Selecting among crystals that contain iodine by band gap

Among 11 crystals that contain iodine, we seek one with a band gap of 1.95 eV, allowing a deviation of 0.10 eV. Each candidate is calculated separately with PBE+D3(BJ), using GPAW.

The following table lists the candidates together with their volume per atom, which earlier calculations had already provided.

```
candidate,volume per atom (Å³)
NbInP2I2 (P2/m),25.91
PtPI (P3m1),21.23
TaAsI (P3m1),23.38
TiPbI3Cl3 (P3),33.94
Li3SI (R3),20.05
CaPb2I6 (P3m1),41.09
SrIF (P4/nmm),26.28
WMoI2N2 (P-6m2),15.97
CdI2 (CdI2 type),35.39
SbI3 (R-3),40.36
WPI (P-6m2),19.69
```

In earlier results for crystals that contain iodine, a larger band gap mostly appears together with a larger volume per atom, and the search used this relation to decide which candidates to calculate.

The search starts with PtPI, whose band gap comes out at 0.00 eV.

Since the value lies below the target, the search moves to a larger volume per atom and takes TiPbI3Cl3 (33.94 Å³), which yields 1.18 eV.

The value falls short, so SbI3 is calculated next, as its volume per atom of 40.36 Å³ is larger. This gives 2.01 eV.

This crystal is the one that was looked for, and the search stopped here.